## The ionisation energy of films that contain titanium and a search for a set value

Goal: an ionisation energy of 7.76 eV, within 0.09 eV, among 10 films that contain titanium. Candidates are calculated singly with PBE in CP2K 2026.2. Before the search, the mean nearest-neighbour distance of each candidate is known from previous calculations, as listed below.

| candidate | crystal structure | film | mean nearest-neighbour distance (Å) |
|---|---|---|---|
| CaTi2O5(010) | Pmmn | 5.9 Å | 1.892 |
| HfTiO4(100) | I-4m2 | 5.8 Å | 1.898 |
| TiWO4(001) | P2/c | 9.8 Å | 1.899 |
| ZrTiO4(010) | P2/c | 11.0 Å | 1.922 |
| SrTiO3(100) | I4/mcm | 5.5 Å | 1.979 |
| TiGe2O6(001) | C2 | 17.6 Å | 1.770 |
| Ti3S2O4(001) | – | 7 Å, S at the surface | 2.019 |
| TiSnS4(110) | Imma | 7.6 Å | 2.412 |
| LaTi2TaO8(100) | I-4m2 | 3.5 Å | 1.851 |
| TiGeO4(010) | Cmmm | 9.6 Å | 1.906 |

Earlier results hold a useful trend for films that contain titanium. Their ionisation energies mostly fall as their mean nearest-neighbour distances rise, so a larger mean nearest-neighbour distance points to a lower ionisation energy, and this guides the choice.

1. The first candidate is Ti3S2O4(001), with an ionisation energy of 6.71 eV.
2. The result is too low. With a smaller mean nearest-neighbour distance of 1.851 Å, LaTi2TaO8(100) is next and gives 6.86 eV.
3. The value falls short of the target. A crystal with a smaller mean nearest-neighbour distance is next, TiGe2O6(001) with 1.770 Å, and it gives 8.17 eV.

The search ends without a match. From the results so far and the rule that guided the search, the wanted crystal should have a mean nearest-neighbour distance between 1.770 Å and 1.851 Å. None of the untried candidates falls in that range. The closest result is that of TiGe2O6(001), with 8.17 eV.